The aim is to find the biaxial strain in the (001) plane at which the volume per atom of AuCl3 (P2_1/c) equals 27.17 Å³ to within 0.03 Å³. Calculations were performed with MACE-MPA-0+D3(BJ) in MACE. The computed settings are restricted to 0, +1, +2 and +3 %.

Starting at 0 %, the calculation gives 26.99 Å³. The value obtained so far is too low, and stretching a crystal usually gives it more volume. The search therefore moved to +2 %, where the result is 27.35 Å³. Drawing a straight line through the last two points places the target at about +1.0 %. The run at +1 %, the nearest available setting, gives 27.18 Å³. The deviation from the target of 27.17 Å³ is within the tolerance, and the search ends after three runs.